We sought the biaxial strain in the (100) plane at which the density of CoNiPt2 (Cmmm) reaches 15.604 g/cm³, within 0.020 g/cm³, using PET-OMat-S calculations in UPET 0.3.1. Runs can be carried out only at -0.75, 0, +0.75 and +1.5 %, with no intermediate settings.

The first run, at 0 %, gives 15.765 g/cm³.

So far the value is too high. It is known that stretching a crystal usually lowers its density, and the search therefore continues with +0.75 %, for which we obtain 15.602 g/cm³. This value is within the tolerance, so the search ends after two runs.